The question is simple: for which share of O replaced by S does the maximum zone-centre vibration frequency of SrNiO3 (P6_3/mmc) come to 575.46 cm⁻¹, within a margin of 7.00 cm⁻¹? Calculations with PBEsol in the unnamed plane-wave code supply the answer. The choice is limited, as the calculations can be carried out only at 0, 33.3, 66.7, 83.3 and 100 %.

We begin at 66.7 %, which yields 560.27 cm⁻¹. The value falls short of the target. With only one point, the direction is not yet clear, so we try 83.3 % next, which yields 517.07 cm⁻¹. That moved away from the target, so we turn round and try 33.3 % on the other side, which gives 578.14 cm⁻¹. This falls within the tolerance of the target, and the search ends after three runs. Exactly 575.46 cm⁻¹ would come at roughly 38.3 %, to judge by interpolating between the runs.

The table below lists every calculation described above, in the order in which it was carried out.

```
share replaced (%)  max. vibration at Γ (cm⁻¹)
66.7                                    560.27
83.3                                    517.07
33.3                                    578.14
```